We ask at which biaxial strain in the (001) plane the density of Nb6C5 (C2/m) reaches 7.590 g/cm³, within 0.020 g/cm³, and answer with PBEsol calculations in GPAW. We treat the settings as a discrete list: -2.4, -1.2, 0, +1.2 and +2.4 %. A run at any value outside this list is not possible.

At 0 %, our first run yields 7.837 g/cm³. The value so far is too high. Since stretching a crystal usually lowers its density, we move to +2.4 %, which gives 7.593 g/cm³. This result meets the target within the tolerance, and the search ends.